Calculations with PET-OMat-S, performed with UPET, are used to establish at which biaxial strain in the (100) plane the density of W3Mo2N5 (Cm) comes to 13.13 g/cm³ within 0.01 g/cm³. The settings open to calculation are restricted to -1, -0.5, 0, +0.5 and +1 %.

At +1 %, the first run yields 13.00 g/cm³. The value obtained so far is too low. Since stretching a crystal usually lowers its density, the next run is made at +0.5 %, which gives 13.06 g/cm³.

A straight line drawn through the last two points meets the target at about -0.08 %. The next run is carried out at the nearest available setting, 0 %, with the result 13.12 g/cm³. Since this falls within the tolerance, the search is complete, three runs having been made.